Cadmium-doped crystals screened for a given maximum gap near the Fermi level

Among 11 cadmium-doped crystals, we looked for a crystal with a maximum gap near the Fermi level of 1.383 eV, within 0.100 eV. Each candidate was calculated separately with r2SCAN in the unnamed code.

Earlier calculations had given the distance to the site's neighbours for every candidate. The values were as follows.

```
candidate   crystal structure                                                              defect  mean distance to neighbours (Å)
In2Ag2Se3S                 C2                                          Cd-doped, cell of 32 atoms                           2.6136
Sc4In3N7                 C2/m                                          Cd-doped, cell of 28 atoms                           2.3852
LaGaO3                   R-3c                                          Cd-doped, cell of 30 atoms                           2.1547
Mg2AlAgTe4              I-42m                                          Cd-doped, cell of 40 atoms                           2.8150
ZnO                 rock salt                                          Cd-doped, cell of 32 atoms                           2.2551
MgAl2O4                  Cmcm                                          Cd-doped, cell of 70 atoms                           2.1503
ScInSi2O7                  C2                                          Cd-doped, cell of 44 atoms                           2.3190
ZnH4SeN2                 P2_1                                          Cd-doped, cell of 32 atoms                           2.3266
ZnGa2O4                spinel                                          Cd-doped, cell of 56 atoms                           2.1126
PbTe                rock salt                                          Cd-doped, cell of 32 atoms                           3.1431
ScTlS2               P6_3/mmc  Cd-doped, +1% biaxial strain in the (0001) plane, cell of 32 atoms                           2.6781
```

Earlier results for cadmium-doped crystals showed that those with a larger distance to the site's neighbours mostly had a smaller maximum gap near the Fermi level, and this guided the choice of candidates.

1. The calculation for the first candidate, Cd-doped ZnH4SeN2, gave 2.746 eV.
2. With the result too high, we chose Cd-doped In2Ag2Se3S, whose distance to the site's neighbours of 2.6136 Å was larger. Its calculation gave 0.555 eV.
3. The last two results, joined by a straight line, suggested a distance to the site's neighbours of about 2.5051 Å. The next run was therefore for Cd-doped Sc4In3N7, at 2.3852 Å, and gave 1.690 eV.

The search ended without a match. From the results so far and the rule that guided the search, the wanted crystal was expected to have a distance to the site's neighbours between 2.3852 Å and 2.6136 Å, but none of the untried candidates fell in that range. The closest result was that of Cd-doped Sc4In3N7, at 1.690 eV.